The question here is at which strain along [111] under uniaxial stress the mean nearest-neighbour distance of CoSi2 (fluorite) comes to 2.2755 Å, to within 0.0020 Å. Calculations with PET-MAD-S 1.6 in UPET 0.3.1 are used to find it. Calculations can be run only at the settings -3, -2, -1 and 0 %.

The first run, at 0 %, gives 2.2991 Å. We know that stretching a crystal usually moves its atoms apart. With the current value too high, this points to -1 % as the next setting, and the run there gives 2.2875 Å. A linear estimate from the last two runs points to about -2.0 %. The nearest setting we can use is -2 %, and it gives 2.2759 Å. The result is within the tolerance of the target value, so no further runs are needed. In total the search took three runs.